# Screening crystals that contain strontium for a prescribed maximum zone-centre phonon frequency without LO shift

The aim is to find, among 11 crystals that contain strontium, a crystal whose maximum zone-centre phonon frequency without LO shift equals 653.40 cm⁻¹ to within 20.00 cm⁻¹. Candidates are evaluated successively by r2SCAN+D4 calculations with the unnamed plane-wave code. Previously calculated values of the mean nearest-neighbour distance are available for all candidates and are reported in the table that follows.

| candidate | mean nearest-neighbour distance (Å) |
|---|---|
| SrZn2O3 (Immm) | 2.098 |
| SrSiO3 (cubic perovskite) | 1.976 |
| SrMg2O3 (Immm) | 2.117 |
| BaSrCu2S2F2 (P4mm) | 2.447 |
| SrCu2O2 (I4_1/amd) | 1.953 |
| SrO (rock salt) | 2.574 |
| SrZnCdAs2 (P3m1) | 2.737 |
| BaSrO4 (Cmmm) | 1.866 |
| SrCd2O3 (Immm) | 2.279 |
| SrBiIO2 (Cmcm) | 2.533 |
| SrCa2O3 (Immm) | 2.326 |

Within crystals that contain strontium, a larger mean nearest-neighbour distance has mostly been found together with a lower maximum zone-centre phonon frequency without LO shift in previous results, and this observation informs which candidate is examined next.

Calculation of the maximum zone-centre phonon frequency without LO shift of SrO, the first candidate, gives 217.01 cm⁻¹.

With the result too low, SrSiO3 is selected for its smaller mean nearest-neighbour distance (1.976 Å). Its calculated value is 642.45 cm⁻¹.

Its result meets the target of 653.40 cm⁻¹, so this is the crystal that was looked for.